# Which share of Si replaced by Ge brings the band gap of Si2SnC3 (P3m1) to a set value

At which share of Si replaced by Ge does Si2SnC3 (P3m1) have a band gap of 1.31 eV, within 0.02 eV? To find out, we run LDA calculations in CP2K at several settings. Here the available settings are 0, 16.7, 50, 83.3 and 100 %, and results exist for no others.

Starting at 16.7 %, the result is 0.91 eV. The result falls short of the target, and one run cannot tell us which way to go. A second run at 0 % gives 0.81 eV. On a straight line through the last two points, the target lies at about 84 %. The closest setting we can use is 83.3 %, and there the result is 1.30 eV. With this result inside the tolerance, the search is finished.